Our search covers 13 crystals that contain bismuth. The target is a volume per atom of 29.499 Å³ with a tolerance of 0.800 Å³. Each step is one calculation with PBEsol in VASP. Each candidate comes with a known mean atomic mass, as listed here.

| candidate | structure | mean atomic mass (u) |
|---|---|---|
| CaCoNiBi2 | I-4m2 | 115.13 |
| B3BiO6 | C2 | 33.74 |
| CdSiBi2 | P-4m2 | 139.61 |
| Ga2InBiO6 | R3 | 55.92 |
| LiBiO3 | R3c | 52.78 |
| GaIn3Bi4 | Pmm2 | 156.26 |
| CsLiBi2O6 | R3 | 65.38 |
| Y2Ni2BiSb | R3m | 104.32 |
| Ba3SrHg2Bi4 | Cm | 173.67 |
| SnBi | I-4m2 | 163.84 |
| RbBiSe2 | R-3m | 113.10 |
| Al4BiSb3 | Cm | 85.27 |
| ScGaBi2O6 | R-3 | 62.86 |

Among crystals that contain bismuth, a higher mean atomic mass has mostly gone with a larger volume per atom in earlier results. This helps us decide which candidate to try.

1. The search opens with LiBiO3, whose volume per atom turns out to be 11.637 Å³.
2. The result falls short of the target. So we look for a higher mean atomic mass and take CdSiBi2, with 139.61 u. Its result is 27.023 Å³.
3. From the last two points, a straight line gives a mean atomic mass of about 153.58 u for the target. We pick GaIn3Bi4, whose mean atomic mass of 156.26 u is nearest, and obtain 28.315 Å³.
4. Drawing a straight line through the last two results, we expect the target near a mean atomic mass of 171.52 u. The closest remaining candidate is Ba3SrHg2Bi4 at 173.67 u, and it gives 37.641 Å³.
5. A straight line through the last two results puts the target at a mean atomic mass of about 158.47 u. Of the crystals left, SnBi comes nearest, with 163.84 u. It gives 30.000 Å³.

This crystal meets the target of 29.499 Å³. The search took five runs.